In this example, the question is at which biaxial strain in the (0001) plane the band gap of SnS2 (CdI2 type) reaches 1.36 eV, within 0.02 eV. To answer it, we run calculations with PBE+D3(BJ) in VASP. For this question, the allowed settings are -1.6, -0.8, 0, +0.8 and +1.6 %. A run at any other setting is not possible.

As a first run, we take −0.8 %. This gives 1.31 eV.

The value is too low. To learn which way to move, we need a second point, so we run at +0.8 % and get 1.15 eV.

Next, we draw a straight line through the last two points. It meets the target near −1.30 %, so we run at −1.6 %, the closest setting, and get 1.37 eV.

That is within the tolerance of the target, so the search is finished.